**Finding a crystal with a set ionisation energy among films that contain germanium**

The task is to find, among 11 films that contain germanium, a crystal whose ionisation energy is 5.00 eV to within 0.09 eV. Each candidate is calculated separately using the unnamed code with r2SCAN. For each candidate, the band gap from earlier calculations is listed below.

| candidate | crystal structure | film | band gap (eV) |
|---|---|---|---|
| Si2Ge3C(100) | Imm2 | 9.1 Å | 0.160 |
| Si4GeC(110) | P-1 | 13.8 Å | 0.245 |
| HfGeO4(001) | I4_1/a | 5.3 Å | 4.109 |
| Sr3Ge2PbCl12(11-20) | – | 8 Å, Ge at the surface | 3.593 |
| MgGeO3(10-11) | R-3 | 12.3 Å | 3.186 |
| Ge3Sn(11-20) | P3m1 | 4.2 Å, H-capped | 2.827 |
| MgAg2GeTe4(100) | I-42m | 15.8 Å | 0.405 |
| Si2GeSn(11-20) | P3m1 | 4.1 Å, H-capped | 3.081 |
| Ge2SnC3(010) | Imm2 | 20.0 Å, H-capped | 1.798 |
| Ge3Br(111) | – | 10 Å, H-capped, Br at the surface | 0.582 |
| Ge2SnO6(001) | C2/c | 5.3 Å | 1.764 |

To choose the next candidate, I relied on earlier results for films that contain germanium: in these, a larger band gap mostly comes with a higher ionisation energy.

I started with Ge3Br(111). Its ionisation energy comes out as 5.63 eV. Above target, so the next candidate is Si2Ge3C(100), with a smaller band gap of 0.160 eV. It gives 5.00 eV. This crystal is the one that matches the target of 5.00 eV, so the search is complete.